Which of 15 crystals of space group I-42d has a band gap of 0.66 eV, within 0.06 eV? The band gap is calculated with PBE in the unnamed plane-wave code, one candidate at a time. Earlier calculations give the formation energy for each candidate, as follows.

| candidate | formation energy (eV/atom) |
|---|---|
| CdSnP2 | -0.125 |
| MgSiP2 | -0.446 |
| InCuSe2 | -0.437 |
| BeSnP2 | -0.244 |
| SiO2 | -2.786 |
| AlAgSe2 | -0.621 |
| GaInN2 | -0.133 |
| ZnSiAs2 | -0.197 |
| GeSn2N4 | 0.272 |
| LiAgF2 | -1.920 |
| CdSnAs2 | -0.135 |
| GaCuS2 | -0.589 |
| ZnGeAs2 | -0.164 |
| In2AsP | -0.239 |
| InAgSe2 | -0.424 |

For crystals of space group I-42d, earlier results link a higher formation energy to a smaller band gap in most cases. The choice follows this rule.

The first candidate is InAgSe2, with a band gap of 0.00 eV.

The value lies below the target, so AlAgSe2 is chosen for its lower formation energy, -0.621 eV/atom. It yields 1.10 eV.

Drawing a straight line through the two most recent results points to a formation energy of roughly -0.542 eV/atom. Among the candidates left, GaCuS2 lies closest, at -0.589 eV/atom, and its calculation returned 0.65 eV.

The result is within the tolerance. This crystal is the one sought, found after three runs.